**Search for the thickness of a film with (11-20) faces that gives SrHfB2C2 (P-3m1) the wanted mean nearest-neighbour distance**

Calculations with PET-MAD-S 1.6 (UPET) were used to establish which thickness of a film with (11-20) faces brings the mean nearest-neighbour distance of SrHfB2C2 (P-3m1) to 1.9703 Å, with a tolerance of 0.0006 Å. Only the settings 4.4, 5.9, 7.4 and 8.9 Å were accessible in the calculations.

At 8.9 Å, the initial value is 1.9753 Å. Here the opening run sat at a limit of the range and came out too high. The search therefore turns to the remaining side, where 7.4 Å gives 1.9749 Å. Moving in the same direction but further, to 5.9 Å, yields 1.9707 Å. The result meets the target of 1.9703 Å within the tolerance, which ends the search.